**Adjustment of biaxial strain in the (001) plane to obtain a given density in BaSrW2O8 (I-4)**

For BaSrW2O8 (I-4), the biaxial strain in the (001) plane is sought at which the density equals 6.29 g/cm³, with a tolerance of 0.01 g/cm³. The values are obtained from calculations with PBEsol in Quantum ESPRESSO. Only the settings 0, +0.75, +1.5 and +2.25 % are accessible to calculation.

An initial calculation at 0 % yields 6.44 g/cm³. The result so far is too high. The relation that stretching a crystal usually lowers its density determines the side on which the search continues, and the calculation at +1.5 % yields 6.34 g/cm³. According to a linear estimate from the last two runs, the target lies at about +2.25 %. The calculation is carried out at +2.25 %, the nearest available setting, and produces 6.29 g/cm³. With this result the target of 6.29 g/cm³ is met within the tolerance, and the search is complete.